### GaAl3As4 (Amm2): lattice parameter b as controlled by share of As replaced by Sb

The aim is to find the share of As replaced by Sb at which GaAl3As4 (Amm2) has a lattice parameter b of 8.02 Å (tolerance 0.03 Å). Calculations were run with PBEsol in VASP 6.6.1. The available settings are limited to 0, 25, 50, 75 and 100 %.

Starting at 75 %, the value obtained is 8.55 Å. The value is above the target. With only one point the direction is unclear, so 100 % is tried next, giving 8.71 Å. As the step went in the wrong direction, 50 % is tried instead, with a result of 8.37 Å. Still short of the target, though heading the right way. Continuing to 25 % gives 8.21 Å. The direction was correct but the step too short. A run at 0 % returns 8.03 Å. This meets the target within the tolerance, and the search finished after five runs.